For NiCu3Pt (R3m), a mean nearest-neighbour distance of 2.531 Å is wanted, with a tolerance of 0.001 Å. The biaxial strain in the (0001) plane is changed from run to run, and the mean nearest-neighbour distance is calculated each time with EAM in LAMMPS. The choice of settings is limited, since a run can be set up only at 0, +1, +2 and +3 %.

A value of 2.540 Å is found in the first run, which is made at 0 %. A value that is too high was found at the first setting, which lies at the edge of the available range. All remaining candidates are on one side of it. +2 % is therefore chosen, and the result is 2.534 Å. The next setting is found with a straight line through the last two runs, which meets the target at about +3.0 %. At +3 %, the nearest setting available, a value of 2.531 Å is obtained. The result is close enough to the target, 2.531 Å, and no further runs are needed. In total, three runs were made.